This section searches 16 films that contain aluminium for an electron affinity of 3.60 eV, with a tolerance of 0.08 eV. We compute the electron affinity of one candidate after another with HSE06@PBE in GPAW 26.7.0. The crystal structures used here come from an earlier relaxation with PBE. The table below lists the band gap for every candidate, taken from earlier calculations.

```
candidate           crystal structure    film  band gap (eV)
GaAlN2(010)                        Cm   4.8 Å          2.739
Al2Ga3AsP4(100)                  Imm2   3.9 Å          2.718
Al2Ga2AsP3(010)                    Cm   9.8 Å          2.243
Al3As2P(010)                     Imm2  12.0 Å          1.754
LiAlO2(001)                  P4_12_12   6.3 Å          5.465
Al2Ga2InAs2P3(010)                 Cm   8.0 Å          1.981
AlGaSe3(010)                       Cc  10.3 Å          2.578
Al5InN6(10-10)                   P31m   9.6 Å          3.580
GaAlP2(11-20)                     R3m   5.8 Å          1.213
Al4N3F3(100)                       C2   8.2 Å          3.696
AlAuO2(10-10)                P6_3/mmc   7.6 Å          1.148
AlAs(110)                 zinc blende  18.2 Å          1.615
AlIn2AsP2(11-20)                 P3m1   8.3 Å          2.006
Ga3AlN4(010)                       Cm   6.4 Å          3.191
AlIn2N3(100)                   Cmc2_1  10.3 Å          1.789
AlGa4P5(010)                     Imm2   9.7 Å          1.661
```

The choice of the next candidate follows a trend seen in earlier results for films that contain aluminium: a larger band gap mostly comes with a smaller electron affinity.

1. The search starts with AlGaSe3(010). Its electron affinity is 3.98 eV.
2. Since the result exceeds the target, the next candidate has a larger band gap. We take Ga3AlN4(010) (3.191 eV) and find 3.57 eV.

This is the crystal the search looks for, and the search ends after two runs.